## Locating a wanted band gap among crystals of space group Pc

Calculations with PBE in GPAW search 8 crystals of space group Pc for a band gap of 3.57 eV, within 0.20 eV, one candidate at a time. A prior relaxation with PBEsol supplies the crystal structures for these calculations.

The known mean atomic mass of the candidates is collected in the following table.

\begin{tabular}{lr}
\hline
candidate & mean atomic mass (u) \\
\hline
CaZrCu2S4 & 48.3 \\
Li2BeSiO4 & 14.4 \\
HfTiO4 & 48.4 \\
SiGeO4 & 27.5 \\
Mg2SiGeN4 & 25.7 \\
NbVO4 & 34.6 \\
NaInI2O6 & 48.8 \\
TaNbSb2 & 129.3 \\
\hline
\end{tabular}

The search draws on a trend among crystals of space group Pc: in earlier results, those with a higher mean atomic mass mostly show a smaller band gap. For the first candidate, TaNbSb2, the calculation gives 0.00 eV. That is too low, so the next candidate has a lower mean atomic mass: NaInI2O6, at 48.8 u. It gives 0.82 eV. Since the value is too low, the search moves to Mg2SiGeN4, whose mean atomic mass is lower at 25.7 u. Its result is 3.51 eV. This crystal fits the target of 3.57 eV, and the search concludes after three runs in total.